**Finding the pressure at which Al3Cu2Rh (Fmm2) reaches a chosen density of states near the Fermi level**

This part asks at which pressure the density of states near the Fermi level of Al3Cu2Rh (Fmm2) comes to 0.343 states/eV per atom, with a tolerance of 0.005 states/eV per atom. To answer this, calculations were run with r2SCAN in VASP 6.6.1. Calculations can only be carried out at the following settings: 0, 2.5, 5 and 10 GPa.

The first run, at 0 GPa, gives 0.356 states/eV per atom.

Since the first result was too high and it came from the setting at the very end of the range, the search had to move in the only direction left. This led to 2.5 GPa, which gave 0.342 states/eV per atom. This meets the target: at 2.5 GPa, the value is 0.342 states/eV per atom, after two runs in total.